This search looks for the pressure that gives AsS (C2/c) a minimum direct gap of 1.27 eV, with a tolerance of 0.02 eV. All runs use optB88-vdW in VASP 6.6.1. Geometries were taken from a prior relaxation with rev-vdW-DF2. Runs are available only at 0, 1.5, 3 and 4.5 GPa.

The search starts at 4.5 GPa, which gives 1.07 eV.

An end-of-range setting was used first. Its value was too low, and only one direction was left open. The next run, at 3 GPa, gave 1.16 eV.

A linear estimate from the last two results puts the target near 1.2 GPa. The closest setting is 1.5 GPa, which gives 1.28 eV.

The value is close enough to the target, so no further run is needed. The search took three runs.